We search 12 crystals of space group P4/mmm for a Grüneisen parameter of 1.460, within 0.040, calculating one candidate at a time with PBEsol in VASP.

For each candidate, the shear modulus is already known from previous calculations:

<table>
<tr><th>candidate</th><th>shear modulus (GPa)</th></tr>
<tr><td>Mg2SeS</td><td>49</td></tr>
<tr><td>CoRuSi2</td><td>91</td></tr>
<tr><td>HfTaCN</td><td>202</td></tr>
<tr><td>ZrHfN2</td><td>166</td></tr>
<tr><td>Al2RhIr</td><td>105</td></tr>
<tr><td>TiZnIr2</td><td>92</td></tr>
<tr><td>Al3Cu2Ru</td><td>86</td></tr>
<tr><td>IrRu</td><td>246</td></tr>
<tr><td>LaY</td><td>21</td></tr>
<tr><td>ScAlN2</td><td>178</td></tr>
<tr><td>La2BiSb</td><td>30</td></tr>
<tr><td>Cd3SnS4</td><td>34</td></tr>
</table>

Previous work on crystals of space group P4/mmm shows that their shear moduli and Grüneisen parameters mostly increase together, which guides the selection. We begin with ZrHfN2. Its Grüneisen parameter comes out as 1.808. This is too high, so a crystal with a lower shear modulus is next: Al2RhIr, with 105 GPa. It gives 2.009. The result for Al2RhIr moved away from the target, against the rule of thumb. So the shear modulus is not all that counts, and the search continues. To lower the result, we choose LaY, whose shear modulus of 21 GPa is lower. The calculation gives 0.691. A straight line through the last two results puts the target at a shear modulus of about 70 GPa. Of the remaining candidates, Al3Cu2Ru comes nearest, with 86 GPa, and it gives 1.976. Based on a straight line through the last two values, the target lies at a shear modulus of approximately 60 GPa. The closest candidate not yet calculated is Mg2SeS, at 49 GPa, and its result is 1.780. Too high. The next candidate should have a lower shear modulus, so we take La2BiSb (30 GPa). Its result is 1.484. With a value this close to the target of 1.460, this crystal is the answer, found after six runs.